Which of 13 crystals of four elements has an isotopically pure lattice thermal conductivity at 300 K of 48 W/(m K), within 1 W/(m K)? The isotopically pure lattice thermal conductivity at 300 K is calculated for one candidate at a time, with PBEsol in the unnamed code. We start from known values of the Debye temperature. Earlier calculations give them for all candidates, as listed below.

\begin{tabular}{lrr}
\hline
candidate & structure & elastic Debye temperature (K) \\
\hline
Zn5CdSe2S4 & P3m1 & 294.2 \\
Tl2CuAgTe4 & I-4 & 149.8 \\
Pb8Te4SeS3 & R-3m & 200.6 \\
Cu2AgAsSe4 & I-42m & 220.5 \\
Cd5TeSeS3 & R3m & 191.0 \\
AlGaIn2Sb4 & P-4m2 & 220.2 \\
AlGaIn2Sb4 & R3m & 220.8 \\
Cd3TeSeS & Imm2 & 181.3 \\
Mg2Zn2TeS3 & P3m1 & 275.2 \\
Hg3TeSeS & Imm2 & 142.5 \\
Al3SbAsP & P3m1 & 367.9 \\
GaB2SbAs2 & P3m1 & 442.5 \\
AlGa2InSb4 & Amm2 & 239.0 \\
\hline
\end{tabular}

Earlier results for crystals of four elements show a trend. Those with a higher Debye temperature mostly have a higher isotopically pure lattice thermal conductivity at 300 K. We use this to guide the choice. For AlGa2InSb4, the first candidate, the calculated isotopically pure lattice thermal conductivity at 300 K is 13 W/(m K). The result is below the target. The next choice is Al3SbAsP, with a higher Debye temperature of 367.9 K. It gives 27 W/(m K). This is too low, so the next candidate has a higher Debye temperature: GaB2SbAs2, with 442.5 K. It gives 48 W/(m K). The value fits the target within the tolerance. The search ends after three runs.